The question to be answered is at which pressure the minimum direct gap of CaZnTeSe (R3m) reaches 1.549 eV, within 0.010 eV. It is answered by calculations with PBE in SIESTA. It is assumed that runs are possible at 0, 1.5, 3 and 6 GPa and at no other settings.

A starting value of 1.336 eV is obtained at 0 GPa.
The first run is made at an extreme setting and yields a value that is too low. The remaining settings all lie on one side of it, so 1.5 GPa is chosen next. The result is 1.407 eV.
Since the last step did not go far enough, 3 GPa is tried next, in the same direction. The result is 1.449 eV.
If the last two points are joined by a straight line, the target is met at roughly 6.6 GPa. At 6 GPa, the nearest setting that can be used, the result is 1.554 eV.
This value is accepted, as it lies within the tolerance of the target.

All runs described above are listed below in the order in which they were carried out.

| pressure (GPa) | minimum direct gap (eV) |
|---|---|
| 0 | 1.336 |
| 1.5 | 1.407 |
| 3 | 1.449 |
| 6 | 1.554 |